The question is at which strain along [100] under uniaxial stress the volume per atom of La2I3Cl3 (Amm2) comes to 31.78 Å³, within 0.03 Å³. It is settled by MACE-MPA-0+D3(BJ) calculations run in MACE. The settings open to us are limited to -1.5, -0.75, 0, +0.75 and +1.5 %.

At 0 % the result is 31.84 Å³. Stretching a crystal usually gives it more volume. With the current value too high, that points to -1.5 %, which gives 31.59 Å³. The target lies between the results at -1.5 % and 0 %, so the next run is at -0.75 %, between them. It gives 31.71 Å³. The target of 31.78 Å³ is bracketed by -0.75 % and 0 %, adjacent settings whose results both fall outside the tolerance. The nearer one is 0 % (31.84 Å³). By straight-line interpolation the target would be reached at about -0.35 %.